For Ba2TiSnO6 (P4/mmm), we searched for the biaxial strain in the (001) plane yielding a mean nearest-neighbour distance of 2.224 Å within 0.002 Å, with each run calculated at the PBE level in SIESTA. Runs can be carried out only at 0, +1.5, +3 and +4.5 %, with no intermediate settings.

The search starts at 0 % with a result of 2.193 Å. So far the value is too low. It is known that stretching a crystal usually moves its atoms apart, and the search therefore continues with +1.5 %, for which we obtain 2.206 Å. From a straight line through the last two points, the target should lie at roughly +3.6 %. The run at +3 %, the nearest setting available, yields 2.216 Å. The linear estimate based on the last two runs is about +4.2 %, and the closest setting that can be used, +4.5 %, gives 2.224 Å. The value is within the tolerance, which ends the search.

The following table gathers the complete set of runs from the preceding discussion, ordered as they were made.

| strain (%) | mean nearest-neighbour distance (Å) |
|---|---|
| 0 | 2.193 |
| 1.5 | 2.206 |
| 3 | 2.216 |
| 4.5 | 2.224 |